Here the question is which of 17 films with (0001) faces reaches an ionisation energy of 3.9 eV, within 0.2 eV. We answer it by calculating one candidate after another with PBE0@PBE in GPAW. The crystal structures rest on a relaxation with PBE, carried out before the present calculations. Earlier calculations supply the band gap for all candidates, and the table below lists them.

| candidate | crystal structure | film | band gap (eV) |
|---|---|---|---|
| Ga2O3(0001) | R-3c | 6.8 Å | 5.232 |
| Si3N4(0001) | P6_3/m | 4.4 Å | 3.350 |
| Ge15P2N18(0001) | – | 8 Å, P at the surface | 2.807 |
| GaInO3(0001) | R-3 | 4.8 Å | 3.487 |
| In2O3(0001) | – | 10 Å, In at the surface | 3.397 |
| ZnSnO3(0001) | R-3 | 9.5 Å | 4.410 |
| AlGaO3(0001) | R-3 | 13.4 Å | 6.057 |
| SiO2(0001) | P3_121 | 12.9 Å | 6.347 |
| YIn3O6(0001) | – | 10 Å, Y at the surface | 3.925 |
| La2O3(0001) | P-3m1 | 6.2 Å | 6.136 |
| Si5S2O8(0001) | – | 9 Å, S at the surface | 4.904 |
| MgSiO3(0001) | R-3 | 9.1 Å | 6.273 |
| In2S3(0001) | R-3c | 8.9 Å | 3.372 |
| Al2O3(0001) | R-3c | 8.7 Å | 7.067 |
| Ge3N4(0001) | – | 8 Å, N at the surface | 2.581 |
| Li3Sb(0001) | P6_3/mmc | 4.2 Å | 2.400 |
| GeO2(0001) | P3_221 | 9.6 Å | 6.080 |

The search draws on a trend among films with (0001) faces: in earlier results, those with a larger band gap mostly show a higher ionisation energy.

For the first candidate, YIn3O6(0001), the calculation gives 5.3 eV. That is too high, so the next candidate has a smaller band gap: Li3Sb(0001), at 2.400 eV. It gives 3.8 eV. This meets the target of 3.9 eV, so this crystal is the one sought.